The aim here is to find the biaxial strain in the (001) plane at which TiNbV2Si8 (Pmm2) has a mean nearest-neighbour distance of 2.4414 Å, within 0.0030 Å. The calculations use r2SCAN in VASP 6.6.1. Keep in mind that results exist only at -2, -1, 0, +1 and +2 %.

The first run, at 0 %, gives 2.4755 Å. The value so far is too high. Since stretching a crystal usually moves its atoms apart, the next setting to try is -1 %, which gives 2.4578 Å. Going by a straight line through the last two runs, the target should be at about -1.9 %. Running at the nearest setting, -2 %, gives 2.4401 Å. It is within the tolerance, so the search is done after three runs.